Finding a crystal with a set bulk modulus among crystals of space group Pmm2 that contain nitrogen

Which of 11 crystals of space group Pmm2 that contain nitrogen reaches a bulk modulus of 103.92 GPa? A deviation of up to 7.00 GPa is accepted. The candidates are calculated one after the other, using PET-MAD-S 1.6 in UPET 0.3.1.

The following table gives the volume per atom of the candidates. These values come from earlier calculations.

| candidate | volume per atom (Å³) |
|---|---|
| WMoSiN | 12.76 |
| GaIn3As2N2 | 20.04 |
| AlGaAsN | 16.05 |
| AlGaBiN | 19.38 |
| TiMoN2 | 9.82 |
| AlIn3SbN3 | 17.89 |
| AlGaSbN | 18.25 |
| NbVN2 | 9.78 |
| NbMo3C2N2 | 10.51 |
| AlGaPN | 15.09 |
| HfTiNb2N4 | 10.74 |

Earlier results for crystals of space group Pmm2 that contain nitrogen show a trend. Those with a larger volume per atom mostly have a lower bulk modulus. This guides the choice of candidates.

1. First, AlGaBiN is tried. Its bulk modulus is 73.05 GPa.
2. Since the value is too low, AlIn3SbN3 follows. Its volume per atom of 17.89 Å³ is smaller. The calculation gives 102.41 GPa.

The tolerance is met. This crystal is the result of the search.